To find a defect formation energy of 6.3 eV within 0.1 eV among 9 gallium vacancies, candidates are calculated one at a time with rev-vdW-DF2 in VASP 6.6.1. Earlier calculations give the following values of maximum shift of a host atom for the candidates.

| candidate | crystal structure | defect | max. shift of a host atom (Å) |
|---|---|---|---|
| Ga3InS4 | P3m1 | Ga vacancy (site 2 of 3), cell of 31 atoms | 0.69 |
| Ga8Te2Se3S3 | P1 | Ga vacancy (site 5 of 8), cell of 31 atoms | 1.20 |
| GaInSe2 | P-3m1 | Ga vacancy, cell of 31 atoms | 1.14 |
| Ga4Se3S | P3m1 | Ga vacancy (site 1 of 8), cell of 47 atoms | 2.23 |
| GaBS2 | P-6m2 | Ga vacancy, cell of 31 atoms | 1.17 |
| Ga2TeSe | P-6m2 | Ga vacancy (next to 1 Ga and 3 Se), cell of 31 atoms | 0.76 |
| GaIn3Se2S2 | R3m | Ga vacancy, +2.4% biaxial strain in the (0001) plane, cell of 31 atoms | 1.23 |
| Al2GaBN4 | Pm | Ga vacancy, cell of 31 atoms | 0.15 |
| GaInS2 | P6_3mc | Ga vacancy, cell of 31 atoms | 1.18 |

Earlier results for gallium vacancies show that those with a larger maximum shift of a host atom mostly have a lower defect formation energy, which guides the choice.

1. First, the Ga vacancy in GaInS2 is calculated, giving 2.6 eV.
2. This is too low, so a crystal with a smaller maximum shift of a host atom follows: the Ga vacancy in Al2GaBN4 (0.15 Å), which gives 6.3 eV.

The search therefore ends here, with this crystal as the one sought.